**A worked example: strain along [0001] under uniaxial stress and the band gap of GaIn3P4 (R3m)**

For GaIn3P4 (R3m), we look for the strain along [0001] under uniaxial stress that gives a band gap of 0.341 eV (within 0.009 eV). Calculations with PBEsol in VASP will tell us. Runs are possible at -1.5, 0, +1.5 and +3 %, and at no other setting.

First try: 0 %. This gives 0.489 eV. That is too high. One run does not tell us which way to go. So we make a second run, at +1.5 %. It gives 0.427 eV. A linear estimate gives about +3.6 %. We pick +3 %, the closest available setting. The run gives 0.342 eV. That is within the tolerance, so the search ends.

For reference, the next table repeats each run from the text above, in the sequence in which the runs were carried out.

```
strain (%)	band gap (eV)
0	0.489
1.5	0.427
3	0.342
```